Finding the strain along [1-100] under uniaxial stress at which ScZnInO4 (R3m) reaches a target mean nearest-neighbour distance

Calculations with PBEsol in VASP are used to find the strain along [1-100] under uniaxial stress at which the mean nearest-neighbour distance of ScZnInO4 (R3m) equals 2.0298 Å within 0.0002 Å. Only the settings -3, -1.5, 0, +1.5 and +3 % are available for calculation, and no values in between can be run.

The search begins at 0 %, with a result of 2.0292 Å. It is known that stretching a crystal usually moves its atoms apart. Because the current value is too low, the next run used +3 % and obtained 2.0307 Å.

By a straight line through the last two runs, the target lies at about +1.2 %. Taking the nearest setting, +1.5 %, the result is 2.0298 Å. This is within the tolerance. The search is complete after three runs.